A crystal is sought among 11 single layers whose effective electron mass lies within 0.020 mₑ of 0.490 mₑ. The candidates are calculated in turn with PBE+D3(BJ), run in CP2K. For each candidate, the table lists the band gap obtained in earlier calculations.

```
candidate    band gap (eV)
CdCl2                  4.0
GaSe                   2.0
CaBiS2F                0.7
Sb6Te6Se2S             0.9
GeSn2Se6               0.4
BiSb3Te2Se4            0.9
MgSn5O6                2.8
CdI2                   2.7
GaIn3Te2Se2            1.2
SnSe2                  0.7
In4TeSe2S              1.4
```

Among single layers, earlier results show a common trend: the larger the band gap, the larger the effective electron mass, in most cases. This trend directs the search.

First, In4TeSe2S is calculated, with an effective electron mass of 0.198 mₑ. The result is below the target. The next candidate should have a larger band gap, and CdI2 (band gap 2.7 eV) gives 0.509 mₑ. In total two runs were needed, and the crystal found is CdI2, with 0.509 mₑ.